**A target minimum direct gap among crystals that contain silicon**

We search 11 crystals that contain silicon for a minimum direct gap of 5.62 eV. The tolerance is 0.20 eV. Candidates are calculated one at a time with r2SCAN in the unnamed code. Previous calculations already give one property for each candidate. That property is the formation energy. The table shows it.

```
candidate     structure  formation energy (eV/atom)
Y3Si5N9O           Pbcm                       −1.77
SiGe2SnO8          Cmm2                       −2.02
Y2CdSiO6            R-3                       −3.00
La2Si2O7         P2_1/m                       −3.47
Ca3SiS             P3m1                       −0.95
CaZnSi2O6          C2/c                       −2.87
Si3Ge5              R3m                        0.01
Si3Ge3N8             Pm                       −0.71
SnSiO4            P-3m1                       −1.99
Mg2Si      antifluorite                       −0.20
Zn2SiO4            Pbam                       −2.09
```

Earlier results on crystals that contain silicon help here. Where the formation energy is higher, the minimum direct gap is mostly smaller. The next candidate is chosen on this basis. First candidate: Zn2SiO4, with a minimum direct gap of 3.08 eV. The last result is too low. So the next candidate has a lower formation energy: La2Si2O7, at −3.47 eV/atom. It gives 5.48 eV. This is the crystal we wanted. No further candidates are needed.